For GaP (zinc blende), the biaxial strain in the (001) plane giving a lattice thermal conductivity at 300 K of 103.88 W/(m K) within 0.20 W/(m K) is located with PET-OMAD-S calculations in UPET 0.3.1. The accessible settings are limited to -2.25, -1.5, -0.75 and 0 %.

We start at 0 %, which gives 99.10 W/(m K).

The value from the first run, made at an extreme setting, is below the target. The search therefore moves to the settings on one side, starting with -1.5 %, which gives 103.96 W/(m K).

The result matches the target of 103.88 W/(m K) within tolerance, and no further runs are needed.

Between the runs, interpolation gives about -1.475 % for exactly 103.88 W/(m K).